This search looks for the strain along [100] under uniaxial stress at which the band gap of Mg6ZnCdO8 (C2/m) comes to 2.43 eV, within 0.01 eV. Each run uses PBE in GPAW. Only the values 0, +0.75, +1.5 and +2.25 % can be sampled in the calculations.

At 0 %, the first run gives 2.59 eV. Run one used the outermost setting, and the value came out too high. The remaining settings are all on one side. The search moved to +1.5 %. This run gave 2.49 eV.

From a straight line through the last two points, the target lies at about +2.40 %. The run at +2.25 % gives 2.43 eV. This result lies close enough to the target of 2.43 eV. The search stops after three runs.

The following table gives all runs above, in the sequence in which they were made.

```
strain (%)  band gap (eV)
0                    2.59
1.5                  2.49
2.25                 2.43
```